### Crystals that contain tellurium: locating a crystal by its Debye temperature

Question: which of 11 crystals that contain tellurium has a Debye temperature of 210.87 K, within 4.00 K? Debye temperature was calculated one candidate at a time with PET-OMAD-S in UPET 0.3.1. The table lists the volume per atom for each candidate, from previous calculations.

<table>
<tr><th>candidate</th><th>volume per atom (Å³)</th></tr>
<tr><td>TlSbTe2 (R-3m)</td><td>32.2</td></tr>
<tr><td>Zn3CdTeSe2S (Cm)</td><td>24.3</td></tr>
<tr><td>Mg4Te2SeS (Cm)</td><td>28.5</td></tr>
<tr><td>InCuTeS (R3m)</td><td>25.6</td></tr>
<tr><td>NaSc2HgTe4 (P4/mmm)</td><td>26.4</td></tr>
<tr><td>ZnCd2Te3 (P3m1)</td><td>32.1</td></tr>
<tr><td>Zn2Hg2Te3Se (R3m)</td><td>29.8</td></tr>
<tr><td>Ba3Zr2Te3S4 (I4mm)</td><td>30.8</td></tr>
<tr><td>CdHgTeSe (P3m1)</td><td>31.4</td></tr>
<tr><td>RuTeSe (Pmn2_1)</td><td>20.3</td></tr>
<tr><td>Hg5TeSe4 (I-4m2)</td><td>30.0</td></tr>
</table>

Among crystals that contain tellurium, a larger volume per atom has mostly gone with a lower Debye temperature in earlier results, so the search uses that.

Starting with CdHgTeSe, the Debye temperature comes out as 144.01 K. Below target, so the next candidate has a smaller volume per atom: NaSc2HgTe4 at 26.4 Å³. It gives 208.75 K. This crystal meets the target within the tolerance. Total: two runs.